## Finding a crystal with a given band gap among films that contain cadmium

Calculations with r2SCAN+D3(BJ) in the unnamed plane-wave code are used to search 10 films that contain cadmium. The target is a band gap of 3.615 eV, with a tolerance of 0.100 eV. One candidate is calculated at a time.

Earlier calculations give the mean nearest-neighbour distance for every candidate. The following table lists them.

```
candidate           crystal structure                     film  mean nearest-neighbour distance (Å)
Zn4CdTe4Se(100)                  Imm2                    6.4 Å                                 2.54
ZnCd2Se2S(100)                  I-4m2                    6.3 Å                                 2.47
CdCN2(11-20)                     R-3m                    8.8 Å                                 1.49
ScInCdO4(11-20)                   R3m                    8.5 Å                                 2.08
ZnCdSeS(11-20)                    R3m                   12.0 Å                                 2.40
Sc2CdCu3Si3(10-10)                  –  11 Å, Cd at the surface                                 2.53
CdF2(110)                    fluorite                   15.2 Å                                 2.29
HfCd(110)                      P4/nmm                    8.6 Å                                 2.98
CdSO4(100)                     Pmn2_1                   13.0 Å                                 1.60
BaCdPF(100)                    P4/nmm                    6.6 Å                                 2.55
```

Earlier results suggest a rule that holds for films that contain cadmium. Where the mean nearest-neighbour distance is larger, the band gap is mostly smaller. We follow this rule in choosing candidates. The starting candidate is ZnCdSeS(11-20). The value obtained is 1.919 eV. Too low. We move to a smaller mean nearest-neighbour distance and select CdSO4(100), with 1.60 Å. There the value is 3.635 eV. With this result the target is met. The search ends here.